The target is a formation energy of −0.2401 eV/atom ± 0.0600 eV/atom. Among 11 crystals of space group I4/mmm that contain palladium, candidates are calculated one by one using PBEsol (GPAW).

From earlier calculations, the candidates have the following volumes per atom:

```
candidate  volume per atom (Å³)
Ba2PdPbO4                17.223
Ba3PdO4                  17.879
HfPd2Si2                 15.453
LaPd2As2                 19.091
Li3Pd                    14.466
Fe2PdPt                  13.369
BaPd2P2                  18.463
TiPd2                    14.934
Ti2Pd                    15.556
SrPd2As2                 19.506
Ag2PdH4                  10.117
```

For crystals of space group I4/mmm that contain palladium, a lower formation energy is mostly found together with a larger volume per atom, according to earlier results. Candidates are chosen accordingly. For Ti2Pd, the first candidate, the calculated formation energy is −0.4635 eV/atom. The value falls short of the target. Li3Pd, whose volume per atom is smaller at 14.466 Å³, is calculated next. It gives −0.2422 eV/atom. With this result, the crystal matching the target of −0.2401 eV/atom is found.